The goal was to find, among 12 films that contain gallium, a crystal with an ionisation energy of 7.09 eV, give or take 0.10 eV. Candidates were calculated one by one with PBE0@PBE in GPAW 26.7.0. Before these calculations, the crystal structures had been relaxed with PBEsol. Below are the candidates together with their band gap, as found in earlier calculations.

| candidate | crystal structure | film | band gap (eV) |
|---|---|---|---|
| GaPO4(100) | I-4 | 7.4 Å | 5.862 |
| GaAlN2(11-20) | P3m1 | 9.4 Å | 4.340 |
| Ga5SbAs4(100) | Imm2 | 8.1 Å | 2.149 |
| AlGaSbP(11-20) | R3m | 8.2 Å | 2.072 |
| Al2GaAs2P(11-20) | P3m1 | 5.9 Å | 1.605 |
| Ga2Se3(010) | Cc | 5.8 Å | 2.994 |
| GaN(10-10) | – | 8 Å, Ga at the surface | 3.557 |
| AlGa2AsP2(11-20) | P3m1 | 3.9 Å | 3.294 |
| Ga5InAs6(010) | Cm | 6.1 Å | 1.419 |
| LiGaS2(010) | Pna2_1 | 3.9 Å | 5.003 |
| AlGa2As3(010) | Imm2 | 18.1 Å | 2.178 |
| AlGaO3(0001) | R-3 | 8.8 Å | 6.279 |

This rule held for films that contain gallium in earlier results: those with a larger band gap mostly had a higher ionisation energy. It shaped the order of the search.

First came Al2GaAs2P(11-20), and its ionisation energy turned out to be 6.12 eV. The value was too low, pointing to a larger band gap. The next candidate, Ga2Se3(010) with 2.994 eV, gave 6.51 eV. A linear estimate from the last two results pointed to a band gap of roughly 5.060 eV. The closest candidate left was LiGaS2(010) (5.003 eV), which gave 7.71 eV. Joining the last two results with a straight line suggested a band gap near 3.965 eV. GaAlN2(11-20), at 4.340 eV, was the nearest remaining choice and gave 7.09 eV. With that result, the search had found its crystal after four runs.